Selecting from crystals with the rock-salt structure by longitudinal speed of sound

I wanted to find which of 13 crystals with the rock-salt structure has a longitudinal speed of sound of 7.83 km/s, within 0.30 km/s, calculating the longitudinal speed of sound for one candidate at a time with WC in Quantum ESPRESSO 7.5. I list the candidates with their mean atomic mass, which was available before the search.

| candidate | mean atomic mass (u) |
|---|---|
| PbSe | 143.1 |
| ScS | 38.5 |
| CsCl | 84.2 |
| KCl | 37.3 |
| TaC | 96.5 |
| ScN | 29.5 |
| InN | 64.4 |
| YN | 51.5 |
| VC | 31.5 |
| InAs | 94.9 |
| YSb | 105.3 |
| YP | 59.9 |
| GaN | 41.9 |

I guide the choice by a trend seen in earlier results for crystals with the rock-salt structure: those with a higher mean atomic mass mostly have a lower longitudinal speed of sound.

My first calculation was for CsCl. It gave 2.58 km/s. Since the value falls short of the target, I took VC, whose mean atomic mass is lower at 31.5 u. The result was 10.27 km/s. A straight line through the last two results puts the target at a mean atomic mass of about 48.2 u. Of the remaining candidates, YN comes nearest (51.5 u), and it gave 7.57 km/s. This crystal is the one I was looking for.